**Tuning the minimum direct gap of MoS2 (P6_3/mmc) by varying the biaxial strain in the (0001) plane**

The aim was a minimum direct gap of 2.97 eV for MoS2 (P6_3/mmc), within 0.04 eV, by varying the biaxial strain in the (0001) plane. Calculations used non-SCC DFTB+LJ in DFTB+ 25.1. The structures used here had been relaxed with PBE+D3(BJ). Only -4.5, -3, -1.5 and 0 % are available as settings for the runs.

The run at −3 % gives 2.69 eV. Since the result is too low, we tried −4.5 % to see the trend. It gives 2.98 eV. The result is close enough to 2.97 eV, so no further runs were needed. By interpolation, the value would be exactly 2.97 eV at about −4.45 %.